## Finding the share of Cu replaced by Ag that gives ScHfCu2 (P4/mmm) a chosen volume per atom

For ScHfCu2 (P4/mmm) I look for the share of Cu replaced by Ag at which the volume per atom comes to 19.5 Å³, within 0.2 Å³, using PET-OMat-S calculations in UPET 0.3.1. I can only run the calculation at 0, 25, 75 and 100 %, so I will restrict the search to these settings.

My first calculation is at 0 %. It gives 17.1 Å³.

Since the first run sat at the edge of the range and fell short, I can only move in one direction. I take 75 % and obtain 19.4 Å³.

That meets the target 19.5 Å³ within the tolerance, and I stop.